A target density of 3.34 g/cm³, with a tolerance of 0.09 g/cm³, is set for Ga4AsP3 (Cm). The required share of Ga replaced by Al is located by calculations with PBEsol in the unnamed plane-wave code. The available settings are limited to 0, 25, 50, 75 and 100 %.

At 25 %, a value of 4.03 g/cm³ is obtained in the first run.
The value exceeds the target. Since the direction is not known from a single run, a second run is made at 50 %, giving 3.59 g/cm³.
A straight-line estimate through the last two points gives about 64 %. The nearest available setting is 75 %, and it yields 3.16 g/cm³.
3.34 g/cm³ is bracketed by the results for 50 % and 75 %, two neighbouring settings, but neither result is within the tolerance, so no setting is found. The nearest result, 3.16 g/cm³, was obtained for 75 %. Interpolation along a straight line between the two gives about 65 %.

The table below lists every run described above, in the order performed.

```
share replaced (%)  density (g/cm³)
25                             4.03
50                             3.59
75                             3.16
```